# Matching a wanted density of states near the Fermi level within crystals of space group P3m1 that contain palladium

Among 8 crystals of space group P3m1 that contain palladium, we look for one whose density of states near the Fermi level equals 0.39 states/eV per atom, within 0.01 states/eV per atom, calculating one candidate after another with LDA in FLEUR MaX-R8.1. The crystal structures come from a prior relaxation with r2SCAN.

For all candidates, the mean atomic mass is available beforehand, as listed below.

| candidate | mean atomic mass (u) |
|---|---|
| AuPd2SnSb | 130 |
| GaAuPd2Sn | 120 |
| AgAuPd2Sn | 127 |
| InAuPd2Sn | 129 |
| In2AuPd2 | 128 |
| NiAuPdSn | 120 |
| PdTeSe | 104 |
| InAu2Pd | 154 |

Among crystals of space group P3m1 that contain palladium, a higher mean atomic mass mostly goes with a lower density of states near the Fermi level, according to earlier results. The search uses this to choose among the candidates. For the first candidate, NiAuPdSn, the calculation yields a density of states near the Fermi level of 0.49 states/eV per atom. This is too high, so the next candidate has a higher mean atomic mass: InAu2Pd, at 154 u. It gives 0.38 states/eV per atom. This crystal is the one the search looks for, so the search ends here.